# Selecting from crystals of space group P4/mmm that contain fluorine by band gap

Among 12 crystals of space group P4/mmm that contain fluorine, we look for one with a band gap of 4.25 eV, within 0.20 eV. The band gap is calculated with mBJ using VASP, for one candidate after another. These calculations start from structures that had been relaxed with PBEsol, not with the method used for the values themselves.

Each candidate's mean atomic mass is known in advance. The values are as follows.

| candidate | mean atomic mass (u) |
|---|---|
| CsRbF2 | 64.09 |
| CsTlF2 | 93.82 |
| Rb2MgZnF6 | 37.46 |
| InHF2 | 38.46 |
| CsNaF2 | 48.47 |
| Rb2NaBiF6 | 51.69 |
| K2ZnCdF6 | 37.00 |
| Cs2NaBiF6 | 61.18 |
| CsKF2 | 52.50 |
| CaMgF4 | 23.40 |
| CsAgF2 | 69.69 |
| Rb2SrZnF6 | 43.79 |

For crystals of space group P4/mmm that contain fluorine, a higher mean atomic mass has mostly gone together with a smaller band gap in earlier results. We use this to decide which candidate to try.

First we calculate Rb2MgZnF6 and obtain 7.33 eV.

This is too high, so a crystal with a higher mean atomic mass comes next: CsRbF2, with 64.09 u. It gives 8.22 eV.

Here the result for CsRbF2 went the wrong way, against what the rule of thumb suggests. The mean atomic mass is therefore not all that counts. We continue with the search. We need to come down, so we try CsTlF2, whose mean atomic mass of 93.82 u is higher. The calculation gives 4.35 eV.

This crystal therefore meets the target, and the search stops after three runs.